## Which of the crystals of space group I4/mmm that contain nickel has the wanted minimum optical phonon frequency?

In this part we want to find which of 12 crystals of space group I4/mmm that contain nickel has a minimum optical phonon frequency of 176.1 cm⁻¹, within 4.0 cm⁻¹. The minimum optical phonon frequency is calculated for one candidate at a time with EAM in LAMMPS.

We start from the volumes per atom of the candidates, which were calculated before:

| candidate | volume per atom (Å³) |
|---|---|
| CoNi2Pd | 12.097 |
| Ni3Pd | 12.021 |
| Ni2Pt | 11.834 |
| Ni2Au | 13.023 |
| Ni3Cu4 | 11.549 |
| NiAg3 | 15.851 |
| Ni5Au3 | 13.316 |
| Fe2CoNi2 | 11.241 |
| Ni2PdPt | 12.764 |
| Co2NiPt | 11.742 |
| FeCo4Ni4 | 11.075 |
| CoNi8 | 10.927 |

To pick candidates, we used a trend from earlier results for crystals of space group I4/mmm that contain nickel. There, a larger volume per atom mostly comes with a lower minimum optical phonon frequency.

For Ni2Pt, our first candidate, we get a minimum optical phonon frequency of 125.5 cm⁻¹.

Since this is too low, the next candidate should have a smaller volume per atom. We chose FeCo4Ni4 (11.075 Å³) and got 167.8 cm⁻¹.

The result is too low. CoNi8, with a volume per atom of 10.927 Å³, is a candidate with a smaller volume per atom, and it gives 176.0 cm⁻¹.

This crystal fits the target of 176.1 cm⁻¹, and the search ends after three runs.